The thickness of a film with (110) faces at which the surface energy of InAu (P4/mmm) reaches 0.418 J/m², within 0.005 J/m², is sought by calculations with PBE in GPAW with local orbitals. No settings other than 5.3, 8, 10.7 and 13.4 Å were considered in the runs.

At 8 Å, the first run yields 0.449 J/m². This is too high, and the direction of the required change is not known from one run, so a second run is made at 13.4 Å. It gives 0.415 J/m². The target of 0.418 J/m² is met within the tolerance, and the search is stopped.